At what share of S replaced by Se does the volume per atom of LaS (rock salt) come to 27.012 Å³, within 0.200 Å³? I answered this with PBE calculations in Quantum ESPRESSO. Only a fixed set of settings was available for the calculations, namely 0, 25, 50, 75 and 100 %, so the answer has to be one of these.

The first run, at 100 %, gives 28.454 Å³.

The first run used the setting at one end of the available range, and the value it gave was too high. This meant that only the settings on one side of it were left to try, so the next run used 50 %, which gave 26.985 Å³. As this falls within the tolerance, no further runs were needed.